### Which volume per atom gives AlAs (zinc blende) the wanted band gap

Using the unnamed code with RPBE+D4, runs for AlAs (zinc blende) at different values of volume per atom are made until the band gap comes within 0.01 eV of 1.44 eV. Of all possible settings, only 21.456, 21.903, 22.516, 22.675, 22.797 and 23.244 Å³ can be used in a run.

A first run is made at 21.456 Å³ and gives 1.41 eV. Undershoot on run one, taken at the limit of the settings. Moving inward to 22.516 Å³, the value is 1.51 eV.

From the last two runs, a linear estimate gives roughly 21.77 Å³. The closest setting that can be run is 21.903 Å³, and it yields 1.46 eV. No setting meets the tolerance. 21.456 Å³ and 21.903 Å³ are neighbours and bracket 1.44 eV, yet both miss. The nearer one is 21.903 Å³, with 1.46 eV. Linear interpolation puts the target at roughly 21.72 Å³.